We want the biaxial strain in the (0001) plane at which Sn3N4 (P6_3/m) has a mean nearest-neighbour distance of 2.050 Å, to within 0.001 Å. The runs use PET-MAD-S 1.6 in UPET. The available settings are 0, +1, +2 and +3 %. There are no runs at any other setting.

We start at 0 %. That gives 2.034 Å. We know that stretching a crystal usually moves its atoms apart. With the current value too low, that points to +2 %, and the run there gives 2.050 Å. Inside the tolerance. The search finishes after two runs.